# A target density among crystals of space group P4/mmm that contain oxygen

We ask which of 12 crystals of space group P4/mmm that contain oxygen has a density of 9.6 g/cm³, within 0.1 g/cm³. We compute the density for one candidate at a time with MACE-MPA-0 in MACE.

The mean atomic mass is already known for every candidate, as listed below.

```
candidate    mean atomic mass (u)
AlFeBi2O6                   59.68
BaRuSO2                     60.49
Sr2NbFeO6                   42.00
LiMg6AlO8                   19.23
Ba2TaGaO6                   62.13
TiAl2BiO6                   40.68
SrCaRu2O6                   42.58
SrCaSn2O6                   46.11
Ba2YCu3O8                   48.73
CaHfAl2O6                   36.85
HfRuPb2O6                   79.00
NaCa2Ta3O10                 50.37
```

The choice of candidates follows a trend in earlier results for crystals of space group P4/mmm that contain oxygen. There, a higher mean atomic mass mostly comes with a higher density.

The first candidate is Ba2TaGaO6. Its density comes out as 7.5 g/cm³.

The result is too low. We therefore pick a crystal with a higher mean atomic mass: HfRuPb2O6, at 79.00 u. It gives 9.6 g/cm³.

This lies within the tolerance, so this crystal is the one looked for.